# Searching crystals that contain hafnium for a chosen longitudinal speed of sound

The task is to find, among 11 crystals that contain hafnium, a crystal whose longitudinal speed of sound is 6.0 km/s, to within 0.2 km/s. Each candidate is calculated in turn with MACE-MPA-0 in MACE. Each candidate's mean atomic mass is known in advance. The values are as follows.

| candidate | structure | mean atomic mass (u) |
|---|---|---|
| Mg4HfTiO8 | C2/m | 32.3 |
| Hf3Pt | Pm-3n | 182.6 |
| ZrHfSiSnO8 | Pmmm | 45.4 |
| HfMnSi | P6_3/mmc | 87.2 |
| ZrHfNb2O8 | P2 | 48.6 |
| HfRuSi | half-Heusler | 102.5 |
| Hf3Nb5N8 | Fmm2 | 69.5 |
| Mg4HfSiO8 | F-43m | 30.8 |
| Hf3Sn3O2 | P-62m | 115.4 |
| HfTiVN3 | P3m1 | 53.2 |
| HfMoO5 | Pmc2_1 | 50.6 |

Since earlier results for crystals that contain hafnium show that a higher mean atomic mass mostly goes with a lower longitudinal speed of sound, we can use the mean atomic mass to guide the choice.

The search starts with Hf3Nb5N8, which gives 7.3 km/s. This is above the target. A higher mean atomic mass should help. HfRuSi has a mean atomic mass of 102.5 u, and its result is 4.8 km/s. A linear estimate from the two most recent results suggests a mean atomic mass of roughly 86.7 u. The closest candidate left is HfMnSi, at 87.2 u, which yields 4.9 km/s. After three runs, it is worth taking stock. The rule behind the search, together with the values computed so far, places the wanted mean atomic mass between 69.5 u and 87.2 u. None of the candidates left to try has a value in that interval, so the search stops at this point. Of the crystals computed, HfMnSi came closest, at 4.9 km/s.